At which number of layers does the minimum direct gap of SnS2 (CdI2 type) come to 2.573 eV, within 0.006 eV? This is determined here by calculations with HSE06, carried out in VASP. All crystals were first relaxed with PBE+D3(BJ), and the calculations were then performed on the relaxed structures. Only the settings 1, 2, 3 and 4 layers were available for the runs.

The search begins at 1 layer, with a result of 2.683 eV. The opening run sat at one end of the available settings, and the value it produced was too high. The remaining candidates all lie on one side, so 2 layers comes next. Its result is 2.573 eV. Since this falls within the tolerance, the search is finished.